For 10 crystals of two elements, the aim was to find one with a refractive index of 1.98, within 0.04. The refractive index was obtained one candidate at a time, with PBE in the unnamed plane-wave code. From earlier calculations, the following values of minimum direct gap are available for the candidates:

| candidate | minimum direct gap (eV) |
|---|---|
| Li2S (antifluorite) | 4.25 |
| CdF2 (P4_2/mnm) | 2.92 |
| In2Te5 (I4/m) | 1.08 |
| ZnS (P6_3mc) | 2.03 |
| SiO2 (P3_221) | 5.99 |
| HfO2 (P4_2/nmc) | 4.73 |
| MgSe (rock salt) | 2.40 |
| SrF2 (Pnma) | 7.00 |
| Li2O (antifluorite) | 5.24 |
| MgF2 (P4_2/mnm) | 6.83 |

Among crystals of two elements, earlier results indicate that the refractive index is mostly lower where the minimum direct gap is larger. This served as a guide in the search.

First, SrF2 was calculated, with a result of 1.54.

Too low, so the search moved to a smaller minimum direct gap, choosing SiO2 at 5.99 eV. It gave 1.56.

Too low a result was obtained, and the next candidate, Li2S, was picked for its smaller minimum direct gap of 4.25 eV. Its result is 1.97.

With this value the target of 1.98 is reached within the tolerance, and this crystal was taken as the answer after three runs.